The question is at which thickness of a film with (11-20) faces the mean nearest-neighbour distance of MoP (WC type) reaches 2.431 Å, within 0.001 Å. I answered it with PBE calculations in GPAW 26.7.0. I can only run it at 6.5, 8.1, 9.7 and 11.4 Å.

The first run, at 6.5 Å, gives 2.415 Å. My first run sat at the very end of the available settings. Its value came out too low. So the search can only move in one direction. I ran 9.7 Å next. The result is 2.429 Å. That step went the right way but not far enough. So I went further, to 11.4 Å. It gives 2.431 Å. So the answer is 11.4 Å, where the result is 2.431 Å. The search took three runs.